The question is at which biaxial strain in the (0001) plane the volume per atom of AlInO3 (P6_3/mmc) reaches 10.88 Å³, within 0.02 Å³. Calculations with LAK in VASP answer it. Calculations are available only at -1.5, -0.75, 0, +0.75 and +1.5 %, so the answer must be chosen from these settings.

In the first run, at −0.75 %, the value obtained is 10.99 Å³.

Because stretching a crystal usually gives it more volume, a value that is too high calls for a move to −1.5 %. That setting gives 10.89 Å³. With this result inside the tolerance, the search stops.